# Finding the strain along [100] under uniaxial stress that gives Na3LiZn2S4 (Imm2) the wanted mean nearest-neighbour distance

The question is simple to state: what strain along [100] under uniaxial stress gives Na3LiZn2S4 (Imm2) a mean nearest-neighbour distance of 2.477 Å, to within 0.001 Å? Calculations with r2SCAN in VASP 6.6.1 provide the answer. For this question, I am limited to 0, +0.8, +1.6 and +2.4 %.

I begin at 0 %, which gives 2.472 Å.

My result is too low at this point. Since stretching a crystal usually moves its atoms apart, the next setting should be +1.6 %. It gives 2.481 Å.

A linear estimate based on the last two runs gives about +0.89 %. Since +0.8 % is the nearest setting available, I run it and find 2.477 Å.

This result lies within the tolerance of the target value, so no further run is needed.

I collect every run described above in the following table, in the order in which they were made.

```
strain (%)  mean nearest-neighbour distance (Å)
0                                         2.472
1.6                                       2.481
0.8                                       2.477
```